The biaxial strain in the (001) plane is varied for Bi2SeO2 (I4/mmm). The aim is a maximum zone-centre phonon frequency without LO shift of 412 cm⁻¹, with a tolerance of 2 cm⁻¹. VASP computes each run with PBEsol. The available settings are -1.6, -0.8, 0, +0.8 and +1.6 %. No others can be used.

First run: at -1.6 %, the value is 454 cm⁻¹. An extreme setting was tried first. The value there is too high. Only one direction is left open. Setting 0 % is run next. It yields 433 cm⁻¹.

A linear estimate puts the target at about +1.60 %. The closest setting we can use is +1.6 %. This yields 413 cm⁻¹. The result is close enough to 412 cm⁻¹. No further run is needed.

All runs from the steps above are collected below in the order in which they were made.

| strain (%) | max. phonon at Γ, no LO shift (cm⁻¹) |
|---|---|
| -1.6 | 454 |
| 0 | 433 |
| 1.6 | 413 |